Which pressure gives Al3CoCu2 (Fmm2) a mean nearest-neighbour distance of 2.4162 Å, within 0.0020 Å? This is determined with PBE in SIESTA. No settings other than 0, 2.5, 5 and 10 GPa are available for runs.

The first run, at 2.5 GPa, gives 2.4487 Å. The current value is too high. It is known that pressure usually brings the atoms closer together. The next setting is therefore 5 GPa, giving 2.4366 Å. A straight line through the last two runs reaches the target at about 9.2 GPa. The nearest available setting, 10 GPa, gives 2.4149 Å. This is within the tolerance. The search is complete after three runs.